Using PBEsol in GPAW 26.7.0, we calculate the band gap of 12 crystals that contain zirconium one after another until one reaches 4.992 eV within 0.200 eV. The structures come from a prior relaxation with r2SCAN.

The table collects the mean atomic mass of the candidates, which we know before starting.

| candidate | structure | mean atomic mass (u) |
|---|---|---|
| BaZrS3 | Pnma | 64.9 |
| Zr3N4 | I-43d | 47.1 |
| Zr2HfTiSi4 | Pm | 65.1 |
| ZrHfW2S8 | C2/m | 74.5 |
| Zr5TaC4 | P3m1 | 68.5 |
| PbZrO3 | Amm2 | 69.3 |
| ZrSi3O8 | Fmm2 | 25.3 |
| SrZr2PbO6 | P4/mmm | 57.3 |
| BaZr2PbO6 | Cmcm | 62.3 |
| ZrHfO4 | C2/m | 55.6 |
| ZrHfO4 | P-4m2 | 55.6 |
| ZrHfTiRuN4 | Pm | 59.3 |

We rely on earlier results for crystals that contain zirconium, in which a higher mean atomic mass mostly accompanies a smaller band gap, to select among the candidates.

1. A first calculation for ZrHfO4 (C2/m) gives 4.623 eV.
2. This is too low, so we turn to a crystal with a lower mean atomic mass: Zr3N4, with 47.1 u, gives 0.556 eV.
3. Here Zr3N4 breaks the expected trend, ending further from the target, and mean atomic mass therefore cannot decide alone. The search continues. Since the result is too low, the next candidate has a lower mean atomic mass. For ZrSi3O8 (25.3 u), we obtain 4.971 eV.

With this result, the search finds the crystal that matches the target of 4.992 eV.